We seek the pressure that brings the density of CoWP (Pnma) to 12.489 g/cm³. The tolerance is 0.030 g/cm³. Calculations use PBE in GPAW. Calculations are available only at 0, 3, 6 and 12 GPa.

Run one uses 12 GPa and gives 12.876 g/cm³. The value so far is too high. Since pressure raises the density, the next run uses 6 GPa. It gives 12.633 g/cm³. Drawing a straight line through the last two results points to about 2.4 GPa. At the nearest setting, 3 GPa, the result is 12.504 g/cm³. This is within the tolerance of the target, so the search stops.

The table below lists all runs in the order in which they were made.

```
pressure (GPa)  density (g/cm³)
12                       12.876
6                        12.633
3                        12.504
```